The aim was to find the share of Sr replaced by Ba at which the mean nearest-neighbour distance of Sr2BrN (R-3m) reached 2.8280 Å, within 0.0050 Å. This was answered with LDA calculations in SIESTA 5.4.2. Only the settings 0, 25, 50, 75 and 100 % were available for the runs.

The search began at 25 %, which gave 2.7398 Å. The result fell short of the target, but a single run gave no direction. A second run at 50 % gave 2.8119 Å. The last step had gone the right way but not far enough, so the next run was made further on, at 75 %. It gave 2.8251 Å. With this the target was reached within the tolerance. The search took three runs in total.